For ZrP2S6 (P4_2/m), I'm looking for the share of P replaced by As that gives a static permittivity of 11.4 ± 0.1, using r2SCAN in the unnamed plane-wave code. The runs are limited to the following settings: 0, 25, 50, 75 and 100 %.

Starting at 0 % gives 8.8. First run: an extreme setting, and the value is too low. There is nothing further out in that direction, so the search moves the other way. 25 % gives 9.3. The value is closer but not there yet, so 50 % is next. It gives 9.8.

The last step went the right way but not far enough, so next is 75 %, further on. It gives 10.6. Good direction, too small a step. At 100 % the result is 11.4. Good enough. The search ends here, after five runs in total.